The aim is the thickness of a film with (110) faces that brings the electron affinity of CdTe (zinc blende) to 4.04 eV within 0.01 eV. The calculations use PBEsol in VASP. Calculations are available only at 6.9, 9.2, 11.5 and 13.8 Å.

A first run at 9.2 Å returns 3.85 eV. This is below the target, and a single run does not show which way to move, so a second run is made at 6.9 Å. It gives 3.74 eV. The last step went the wrong way, so we try 11.5 Å on the other side. This gives 3.95 eV. Since the last step approached the target without reaching it, we go further, to 13.8 Å, and obtain 4.04 eV. The target of 4.04 eV is thus met within the tolerance, and the search stops here.